The task here is to find the strain along [001] under uniaxial stress at which Si9Sn (I-4m2) has a band gap of 1.545 eV, allowing 0.005 eV either way. The calculations use PBE0 in VASP. The crystal structures used here had already been relaxed with PBEsol. The settings at which I am able to carry out runs are -1, -0.5, 0, +0.5 and +1 %.

My first run is at 0 %. The result is 1.497 eV. That is too low, and a single run does not tell me which way to go, so I make a second run at -1 %. It gives 1.444 eV. A straight line through the last two runs reaches the target at about +0.91 %. The nearest setting available is +1 %, which gives 1.545 eV. With this I have reached 1.545 eV within the tolerance, after three runs in all.

To close, I list the runs described above in the table below, kept in the order in which I ran them.

\begin{tabular}{lr}
\hline
strain (\%) & band gap (eV) \\
\hline
0 & 1.497 \\
-1 & 1.444 \\
1 & 1.545 \\
\hline
\end{tabular}